# Finding the share of Zn replaced by Cu at which ZnS (zinc blende) reaches a target lattice parameter a

The lattice parameter a of ZnS (zinc blende) depends on the share of Zn replaced by Cu. Runs with r2SCAN+rVV10 in the unnamed plane-wave code are used to find where it comes to 5.342 Å, within 0.003 Å. Runs can only be done at 0, 6.25, 12.5 and 25 %. Nothing in between is available.

At 0 %, the first calculation yields 5.368 Å. With the first run at an extreme setting giving too high a value, there was only one way to go, and 12.5 % was run next, giving 5.340 Å. That is close enough to the target of 5.342 Å, so the search stops here after two runs. For exactly 5.342 Å, interpolation between the runs suggests about 11.61 %.